Calculations with PBEsol, run in GPAW 26.7.0, are used to find the biaxial strain in the (001) plane that gives Si2GeSn3N8 (Pm) a band gap of 0.99 eV within 0.01 eV. Only the settings -3.6, -2.4, -1.2 and 0 % are available for runs.

The search begins at 0 %, with a result of 1.21 eV. The first value, obtained at the extreme setting, exceeds the target. Only one side is left open, and the next run, with -2.4 %, gives 1.10 eV.

The last step went the right way but not far enough, so the next run is at -3.6 %. It gives 0.99 eV. The target is 0.99 eV, and this result falls within the tolerance. The search ends after three runs.